Adjusting biaxial strain in the (001) plane to obtain a given density of states near the Fermi level for Al2CuRh (P4/mmm)

Using VASP with PBE, I determine at which biaxial strain in the (001) plane the density of states near the Fermi level of Al2CuRh (P4/mmm) is 0.292 states/eV per atom, to within 0.002 states/eV per atom. My calculations are restricted to the settings -2, -1, 0, +1 and +2 %, so I cannot evaluate any value in between.

I begin with a run at 0 % and obtain 0.308 states/eV per atom. This is too high. With only one run, I cannot tell which way to go, so I try +2 % next. It gives 0.372 states/eV per atom. Since the last step moved away from the target, I turn to -1 %. The result is 0.296 states/eV per atom. The value moved toward the target without reaching it, so I continue to -2 %. It gives 0.291 states/eV per atom. The result lies within the tolerance. I end the search after four runs. Interpolated between the runs, the value of exactly 0.292 states/eV per atom lies at about -1.80 %.